Target: a strain normal to the plane of 1.14 % (tolerance 0.20 %) for HfPtSe4 (P2/m), adjusted through the biaxial strain in the (100) plane. Method: PBE+D3(BJ), VASP. The computed settings are restricted to -2.4, -1.2, +1.2 and +2.4 %.

The initial calculation at -2.4 % yields 2.15 %. Because a crystal that is stretched in a plane usually gets thinner across it and the present value is too high, setting +1.2 % was taken next. It gave -1.11 %.

Drawing a straight line through the last two points places the target at about -1.3 %. The run at -1.2 %, the nearest available setting, gives 1.05 %. With this result inside the tolerance, the search is complete. It required three runs.

The runs described above are listed below in the order in which they were performed.

```
strain (%)  normal strain (%)
-2.4                     2.15
1.2                     -1.11
-1.2                     1.05
```